### Search over strain along [010] under uniaxial stress for a given mean nearest-neighbour distance of MnCoPdPt (Pmmm)

This search determines the strain along [010] under uniaxial stress that gives MnCoPdPt (Pmmm) a mean nearest-neighbour distance of 2.6853 Å within 0.0010 Å. Each run is a MACE-MPA-0 calculation in MACE 0.3.16. No runs can be made at settings other than -2.4, -1.6, -0.8 and 0 %.

A first run at 0 % yields 2.6889 Å. So far the result is too high. It is known that stretching a crystal usually moves its atoms apart. This points to -1.6 % as the next setting, and it gives 2.6758 Å. The last two runs define a straight line that meets the target at about -0.44 %. Running at the nearest available setting, -0.8 %, gives 2.6822 Å. None of the available settings reaches 2.6853 Å within the tolerance. The target lies between the results of the adjacent settings -0.8 % and 0 %, and -0.8 % is the closer of the two at 2.6822 Å. Linear interpolation gives an estimate of about -0.43 %.

All runs are summarised below in order of execution.

```
strain (%)  mean nearest-neighbour distance (Å)
0                                        2.6889
-1.6                                     2.6758
-0.8                                     2.6822
```